# Finding a crystal of the desired Debye temperature among crystals of space group Cm

Among 10 crystals of space group Cm, one was sought whose Debye temperature came to 745.1 K, to within 20.0 K. The candidates were calculated one by one with PET-MAD-S 1.6+D3(BJ), using UPET 0.3.1.

Already known for all candidates was the mean atomic mass, as shown in the following table.

```
candidate	mean atomic mass (u)
AlGaIn2Sb4	102
AlGa3P2N2	41
AlIn2AsP2	66
Sc3Al2InN6	32
YSc5InN7	38
AlGaSe3	67
Sc4AlGa3N8	33
YGaIn2N4	56
ZnCu2SiSeS3	49
Al2Ga2InN5	38
```

The selection was guided by earlier results for crystals of space group Cm, in which the Debye temperature was mostly lower where the mean atomic mass was higher. The first candidate was AlGaIn2Sb4, whose Debye temperature came out at 220.9 K. The value lay below the target. The next candidate therefore had a lower mean atomic mass: ZnCu2SiSeS3, with 49 u, which gave 338.6 K. Too low a value led to Sc3Al2InN6, whose mean atomic mass of 32 u was lower. The calculation gave 740.9 K. It was thus the crystal that had been looked for, with a result matching the target of 745.1 K.